## Finding the shear strain between [100] and [010] that sets the band gap of InOF (Fddd)

For InOF (Fddd), the shear strain between [100] and [010] is adjusted until the band gap comes to 1.565 eV, within 0.008 eV. The band gap is calculated with PBE in Quantum ESPRESSO. The input structures had been relaxed with PBEsol. Runs are available only at 0, +2.25, +4.5 and +6.75 %.

The search starts at +4.5 %. The result is 1.490 eV.

The value is below the target. The direction is not yet known. A second run at 0 % gives 1.569 eV.

The search finished after two runs. The last result is within the tolerance.

Interpolation between the runs puts an exact 1.565 eV at about +0.23 %.